The task is to find the biaxial strain in the (001) plane that brings the volume per atom of Ti3AlC (Pm-3m) to 14.28 Å³, within 0.03 Å³. Calculations with r2SCAN in the unnamed code answer it. We restrict the search to -2.25, -1.5, -0.75 and 0 %, since the setup allows runs at these settings only.

The first result is 14.47 Å³, at 0 %. The current value is too high, and stretching a crystal usually gives it more volume. The next run therefore uses −1.5 % and returns 14.14 Å³. By a linear estimate, the target lies at about −0.86 %. The run at −0.75 %, the nearest available setting, gives 14.30 Å³. The result matches 14.28 Å³ within the tolerance, and the search stops after three runs.